# Biaxial strain in the (0001) plane and the band gap of Zn2GeSnO6 (R3)

For Zn2GeSnO6 (R3), we look for the biaxial strain in the (0001) plane at which the band gap equals 1.528 eV within a tolerance of 0.020 eV. The answer is found by running optB88-vdW calculations in CP2K 2026.2 at several settings. The crystal structures used here had already been relaxed with PBE before these calculations were run. Because runs are possible only at -2, -1, 0, +1 and +2 %, any setting outside this list lies beyond what the data set can address.

Starting at -1 %, the value obtained is 1.760 eV. Being too high, this first value calls for a second run to find the direction. At +1 % the result is 1.520 eV. This meets the target of 1.528 eV within the tolerance, and the search stopped after two runs in total. An interpolation between the runs places the setting for exactly 1.528 eV at about +0.93 %.